Task: find the strain along [010] under uniaxial stress at which the uniaxial stress of WP2 (C2/m) reaches -2.311 GPa, within 0.400 GPa. Calculations with rev-vdW-DF2 in CP2K 2026.2. Runs are available only at -1.6, -0.8, +0.8 and +1.6 %.

First run at +1.6 % gives 4.030 GPa. +0.8 % was chosen next because more stretching needs more tensile stress and the value so far is too high. It gives 2.087 GPa. From a linear fit to the last two runs, target near -1.01 %. Closest setting -0.8 % gives -2.201 GPa. That meets the tolerance. No further runs needed.